## Finding the biaxial strain in the (001) plane that gives Al3GaB2As6 (Cm) a chosen volume per atom

The aim is to find the biaxial strain in the (001) plane at which Al3GaB2As6 (Cm) has a volume per atom of 19.71 Å³, within 0.03 Å³. Method: PBE in VASP. Runs are possible only at the following settings: -1.5, -1, -0.5 and 0 %.

First run: 0 %, result 20.07 Å³.
The value so far is too high. Since stretching a crystal usually gives it more volume, the next setting is −0.5 %. It gives 19.93 Å³.
By a straight line through the last two points, the target lies at about −1.29 %. −1.5 % is the nearest setting and gives 19.65 Å³.
The results at −1.5 % and −0.5 % bracket the target. At −1 %, between the two, the result is 19.79 Å³.
No setting meets the target. −1.5 % and −1 % are neighbours, and the target lies between their results, but neither is within the tolerance. The closest is −1.5 %, with 19.65 Å³. A straight line between the two results reaches 19.71 Å³ at about −1.29 %.